**Which share of C replaced by Ge gives Si2C (Pm) the density we want?**

At which share of C replaced by Ge does the density of Si2C (Pm) reach 3.05 g/cm³, within 0.04 g/cm³? I answer this with PBEsol calculations in VASP 6.6.1. Runs are available at 0, 25, 50, 75 and 100 % and at no other setting.

At 0 %, the first result is 2.89 g/cm³. My first run already used a setting at one end of the range, and its value came out too low. That leaves only settings on one side, so I try 25 % next. It gives 3.05 g/cm³. This meets the target of 3.05 g/cm³ within the tolerance, and the search stops.